## Screening crystals of three elements for effective hole mass

The search looks among 11 crystals of three elements for one with an effective hole mass of 0.78 mₑ, within 0.07 mₑ. Candidates are calculated one by one with TASK in GPAW. Before these calculations, all structures had been relaxed with PBE.

Earlier calculations provide the band gap of all candidates. They are listed here.

| candidate | structure | band gap (eV) |
|---|---|---|
| GaAlN2 | P3m1 | 4.012 |
| KNaCl2 | P-3m1 | 8.530 |
| Zn3CdO4 | Cm | 1.543 |
| ZnHgSe2 | P6_3mc | 0.865 |
| SrCN2 | R-3m | 5.813 |
| Cd5Hg3Te8 | Cm | 0.881 |
| GeSnO4 | Cmmm | 2.035 |
| SnSiO4 | Cmmm | 3.541 |
| Cd5Pb3Te8 | Cm | 1.857 |
| ZnSnO3 | R3c | 2.430 |
| ZnSiN2 | R3m | 1.632 |

The choice among crystals of three elements is guided by earlier results. Within crystals of three elements, a larger band gap mostly comes with a larger effective hole mass.

1. Zn3CdO4 comes first and gives an effective hole mass of 0.68 mₑ.
2. This is too low, so a crystal with a larger band gap is next: Cd5Pb3Te8, at 1.857 eV. It gives 0.82 mₑ.

This is the crystal sought. The search took two runs.